Which of 9 crystals of space group I4_1md has a band gap of 2.67 eV, within a tolerance of 0.10 eV? To answer this, the band gap is computed for each candidate in turn with r2SCAN in VASP. Earlier calculations provide the formation energy of each candidate, as listed in the following table.

```
candidate	formation energy (eV/atom)
LaPtSi	-1.263
CaCuAs	-0.884
HfTiO4	-3.607
BaPdTe	-1.353
TaVO4	-2.973
SrPdTe	-1.266
SnSiO4	-2.268
LaRhAs	-1.300
CaPdTe	-1.145
```

The choice of candidates rests on earlier findings for crystals of space group I4_1md, according to which their formation energies and band gaps mostly vary in opposite directions.

The first candidate is BaPdTe, and its band gap comes out at 0.53 eV. Because this value is below the target, the next calculation concerns HfTiO4, whose formation energy is lower, at -3.607 eV/atom. It returns 2.73 eV. The value lies within the tolerance of the target, and the crystal sought has been identified after two runs.